## Finding the biaxial strain in the (100) plane at which GaIn2AuP4 (Pmm2) reaches a target density

Here the biaxial strain in the (100) plane is varied until the density of GaIn2AuP4 (Pmm2) comes to 5.65 g/cm³, allowing 0.01 g/cm³ either way. Each run is a PET-MAD-S 1.6 calculation in UPET 0.3.1. Of all the settings one might want, only -2.4, -1.2, 0, +1.2 and +2.4 % can actually be computed.

At 0 % the result is 5.58 g/cm³. The value so far is too low. Since stretching a crystal usually lowers its density, the next setting to try is -2.4 %, which gives 5.71 g/cm³. Drawing a straight line through the last two points puts the target near -1.3 %. I used -1.2 %, the closest available setting, and got 5.64 g/cm³. That is within tolerance of the target, so the search stops here.

For reference, the table below lists every run from above in the order they were run.

<table>
<tr><th>strain (%)</th><th>density (g/cm³)</th></tr>
<tr><td>0</td><td>5.58</td></tr>
<tr><td>-2.4</td><td>5.71</td></tr>
<tr><td>-1.2</td><td>5.64</td></tr>
</table>